At which shear strain ε_xy does the band gap of KTaO3 (cubic perovskite) reach 2.04 eV within 0.01 eV? Determined by calculations with LDA in the unnamed plane-wave code. Only the settings 0, +0.33, +0.67, +1, +1.33, +1.67 and +2 % are available for runs.

Run 1 at 0 %: 2.13 eV.

+1 % is tried next, as the first run, made at the outermost setting, came out too high and left settings on one side only. Result: 2.09 eV.

A straight line through the last two results points to about +2.25 %. The nearest setting, +2 %, gives 2.04 eV.

The search is complete after three runs, as this result lies within tolerance.